### A survey of crystals of three elements for a chosen mean nearest-neighbour distance

Out of 8 crystals of three elements, we look for a crystal whose mean nearest-neighbour distance comes to 2.585 Å, allowing 0.030 Å. Its mean nearest-neighbour distance is computed candidate by candidate with LDA in SIESTA 5.4.2.

For each candidate, the mean atomic mass is known in advance, as shown in the following table.

| candidate | structure | mean atomic mass (u) |
|---|---|---|
| NbW3Se8 | P-6m2 | 106.3 |
| Zr2AlSi2 | Immm | 53.1 |
| Cd2TeSe | P3m1 | 107.8 |
| IrTe6Cl3 | R-3c | 106.4 |
| ZnSiN2 | R-3m | 30.4 |
| BeCd2Se3 | P3m1 | 78.5 |
| ZnSnO3 | R32 | 46.4 |
| GaInS2 | R3m | 62.2 |

The choice of candidates is guided by what earlier results show for crystals of three elements, namely that those with a higher mean atomic mass mostly have a larger mean nearest-neighbour distance. The search begins with ZnSnO3, which yields 2.024 Å. The result falls short of the target. We therefore choose IrTe6Cl3, with its higher mean atomic mass of 106.4 u, and the calculation gives 2.712 Å. Since the value lies above the target, we turn to a crystal with a lower mean atomic mass, namely NbW3Se8 with 106.3 u, and obtain 2.545 Å. At this point the search comes to an end without finding the crystal it was after. Both the guiding rule and the earlier results indicate a mean atomic mass between 106.3 u and 106.4 u, but among the candidates not yet tried there is none whose mean atomic mass lies between these bounds. The closest of the computed values was that of NbW3Se8, namely 2.545 Å.